## Exercise: the density of ZnCdF4 (Cmmm) as a function of the pressure

The task in this exercise is to find the pressure that brings the density of ZnCdF4 (Cmmm) to 5.800 g/cm³, to within 0.030 g/cm³, using PBEsol+D3 as implemented in SIESTA. Calculations are available only at the following settings: 0, 3, 6, 9 and 12 GPa.

We begin at 0 GPa and obtain 5.302 g/cm³. So far the result is too low. We know that pressure raises the density. Following that, the next run uses 6 GPa and yields 5.579 g/cm³.

Fitting a straight line to the last two results puts the target at roughly 10.8 GPa. Running at 12 GPa, the nearest setting, gives 5.807 g/cm³. We have reached the target of 5.800 g/cm³ within the tolerance, so we stop.